Calculations with SevenNet-0, done in SevenNet 0.13.0, are used to find the share of V replaced by Ta at which the lattice parameter b of V3MoO8 (Cm) comes to 3.858 Å, within a tolerance of 0.010 Å. For reference, the available settings are 0, 33.3, 66.7 and 100 %, and no others.

The first run, at 66.7 %, gives 3.980 Å. This is too high. One run does not show which way to go, so a second run is made at 33.3 %. It gives 3.891 Å.

The target is still ahead in the same direction. A run at 0 % gives 3.852 Å. This falls within the tolerance, so the search is complete.